The effective electron mass of crystals that contain potassium and the search for a target value

Which of 13 crystals that contain potassium has an effective electron mass of 0.24 mₑ, within 0.02 mₑ? This is found by calculations with PBEsol in GPAW, one candidate at a time.

Earlier calculations give the following values of minimum direct gap for the candidates.

```
candidate                  minimum direct gap (eV)
K2SnF6 (Fm-3m)                                5.58
K2NaAlF6 (Fm-3m)                              7.00
K3GaF6 (Fm-3m)                                5.86
K2SnPbIBr5 (Pmmm)                             0.54
KAgI2 (P-3m1)                                 2.28
KPbCl3 (cubic perovskite)                     1.75
KAl2TlH8 (Cmmm)                               2.31
KBe2BO3F2 (R32)                               6.21
CsKSiF6 (F-43m)                               7.13
KZnP (P-6m2)                                  0.94
KSc2AgS4 (P2/m)                               1.24
K3Na2Cl5 (Immm)                               4.94
Cs2KLiCl4 (P4mm)                              4.09
```

Earlier results are available for crystals that contain potassium. They show that those with a larger minimum direct gap mostly have a larger effective electron mass, and the candidates are chosen accordingly.

The first candidate is Cs2KLiCl4. Its effective electron mass comes out as 0.52 mₑ. This is too high. So a crystal with a smaller minimum direct gap is taken next: K2SnPbIBr5, with 0.54 eV. It gives 0.13 mₑ. By a linear estimate, a minimum direct gap of about 1.54 eV is needed. The closest remaining candidate is KPbCl3 (1.75 eV). The result is 0.24 mₑ. The target of 0.24 mₑ is met by this crystal. The search stops here.